I looked for the thickness of a film with (010) faces at which ZnSiS3 (Cc) has an ionisation energy of 5.851 eV, allowing 0.009 eV either way, and used PBE in GPAW for every run. I took the crystal structures as relaxed with PBEsol and did not relax them again. Runs can be done at 5.6, 11.1, 16.7 and 22.2 Å and at no other setting.

I started at 16.7 Å, which gave 5.828 eV. The value is too low, and one run alone does not show the direction. A second run at 5.6 Å gave 6.144 eV. The target is enclosed by the results at 5.6 Å and 16.7 Å, so the next run was at 11.1 Å. That gave 5.850 eV. Since this lies within the tolerance, no further runs were needed. The search took three runs in total.